### Finding a crystal with a chosen density among crystals of space group Pm-3

Among 9 crystals of space group Pm-3, we want one whose density comes to 18.65 g/cm³, within 0.40 g/cm³. The calculations use LAK in VASP 6.6.1, one candidate at a time. For every candidate, the mean atomic mass is known in advance:

| candidate | mean atomic mass (u) |
|---|---|
| Ti7Ir | 66 |
| Cr6HgGe | 73 |
| IrW7 | 185 |
| Nb6AlSn | 88 |
| Ta7Ir | 182 |
| V6SiGe | 51 |
| IrMo7 | 108 |
| V6GaSi | 50 |
| Cr6CdGe | 62 |

To choose well, we use what earlier results show for crystals of space group Pm-3, namely that a higher mean atomic mass mostly comes with a higher density. Our first candidate, Ta7Ir, gives 16.51 g/cm³. Since the result is too low, the next candidate should have a higher mean atomic mass. We take IrW7 (185 u) and get 18.83 g/cm³. This crystal matches the target of 18.65 g/cm³, so we are done after two runs.